### Which of the crystals that contain magnesium has the wanted effective electron mass

The task is to find, among 8 crystals that contain magnesium, one with an effective electron mass of 0.119 mₑ, give or take 0.010 mₑ. Each candidate is calculated in turn with revPBE in GPAW 26.7.0. These calculations start from structures relaxed with PBE. Earlier calculations already give the minimum direct gap of each candidate. The table below lists them.

```
candidate,minimum direct gap (eV)
LiMgP (Pnma),1.2
MgSiO3 (Ibam),4.9
Mg3Zn2CdTe6 (P3m1),1.2
BaSrMg4Sb4 (P-3m1),1.5
Mg2SO4 (P2/c),1.8
MgHgS2 (R3m),0.8
MgHfO3 (C2/m),4.1
Mg6TeSe5 (P3m1),1.7
```

Among crystals that contain magnesium, a larger minimum direct gap usually goes with a larger effective electron mass. The search uses this as a guide.

The search opens with BaSrMg4Sb4. Its effective electron mass is 0.361 mₑ.

The result is too high. The next pick is MgHgS2, with a smaller minimum direct gap of 0.8 eV. It returns 0.117 mₑ.

This crystal matches 0.119 mₑ closely enough. The search is over.